The task is to find, among 11 crystals of three elements, the one with a volume per atom of 24.3 Å³ within 0.4 Å³. Calculations with rev-vdW-DF2 in VASP treat the candidates one by one.

The candidates and their known mean atomic masses are as follows.

\begin{tabular}{lrr}
\hline
candidate & structure & mean atomic mass (u) \\
\hline
CdSn5O6 & Pm & 66.8 \\
Zr4Se5S3 & P3m1 & 71.3 \\
Ge2H2O3 & R-3 & 27.9 \\
NbGe2Sb & P3m1 & 90.0 \\
Mo3AsP2 & P-62c & 70.8 \\
P4IN & P3m1 & 44.1 \\
GeSn4C3 & P3m1 & 72.9 \\
GeSeS & P3m1 & 61.2 \\
TiSnTe4 & P2/m & 112.8 \\
TaSbS4 & P-6m2 & 71.8 \\
Mn2PCl & P4mm & 44.1 \\
\hline
\end{tabular}

Earlier results for crystals of three elements show that those with a higher mean atomic mass mostly have a larger volume per atom. This guides the choice of candidates. A calculation for CdSn5O6, the first candidate, gives a volume per atom of 17.8 Å³. Since the value lies below the target, the search picks NbGe2Sb, whose mean atomic mass of 90.0 u is higher. It gives 24.6 Å³. With this match, the search concludes after two runs.